The question is which pressure brings the lattice parameter a of Al5Cu (Pmmn) to 2.7282 Å, within 0.0009 Å. Calculations with EAM in LAMMPS answer it. The available settings are 0, 1.5, 3 and 4.5 GPa. No others can be run.

First setting: 0 GPa. Result: 2.7399 Å. So far the result is too high. Since pressure usually shortens the lattice parameters, the next setting is 1.5 GPa. It gave 2.7328 Å. A straight line through the last two runs reaches the target near 2.5 GPa. The nearest available setting is 3 GPa. It gives 2.7283 Å. The search is done. The setting 3 GPa gives 2.7283 Å, which meets the target.